**Search over biaxial strain in the (001) plane for a target minimum direct gap in Al3In5AsP7 (Cm)**

At which biaxial strain in the (001) plane does the minimum direct gap of Al3In5AsP7 (Cm) come to 1.004 eV, within 0.010 eV? We answer this with calculations using PBEsol in VASP 6.6.1. The setup permits runs at -3, -1.5, 0, +1.5 and +3 %. No intermediate or further settings enter the calculation.

We begin with a run at 0 %. It gives 1.179 eV. This is too high, and one run does not show which way to go, so we make a second run at -1.5 %. It gives 1.204 eV. The direction is wrong. We switch to the other side with a run at +1.5 %, which yields 1.145 eV. The value moves toward the target but falls short, so we go further, to +3 %, and obtain 1.001 eV. With this result inside the tolerance around the target of 1.004 eV, the search concludes after four runs.